Finding the biaxial strain in the (0001) plane at which Y2Sc3Al2N7 (R3m) reaches a target volume per atom

For Y2Sc3Al2N7 (R3m), we look for the biaxial strain in the (0001) plane that gives a volume per atom of 11.38 Å³ within 0.01 Å³. Each run is a calculation with PET-MAD-S 1.6+D3(BJ) in UPET 0.3.1. The setup permits calculations at -0.5, 0, +0.5 and +1 %, and no other values can be chosen.

At 0 %, the calculation yields 11.20 Å³.

Because the current value is too low and stretching a crystal usually gives it more volume, the setting is moved accordingly. The run at +0.5 % gives 11.29 Å³.

According to a straight line through the last two points, the target lies at roughly +1.00 %. At +1 %, the nearest available setting, the value is 11.38 Å³.

The result falls within the tolerance, and the search stops after three runs.